The question was at which biaxial strain in the (001) plane the density of SnSiO4 (Cmmm) reaches 5.74 g/cm³, within 0.01 g/cm³. I answered it with PET-OMAD-S calculations in UPET. Runs are possible at 0, +0.8, +1.6 and +2.4 % and at no setting in between.

Starting at 0 %, the calculation gave 5.87 g/cm³.

With the current value too high, and given that stretching a crystal usually lowers its density, the sensible next step was +0.8 %. It produced 5.81 g/cm³.

A straight line through the last two runs reaches the target at about +1.73 %. The nearest setting available is +1.6 %, which gave 5.75 g/cm³.

That was close enough, so the search ended after three runs.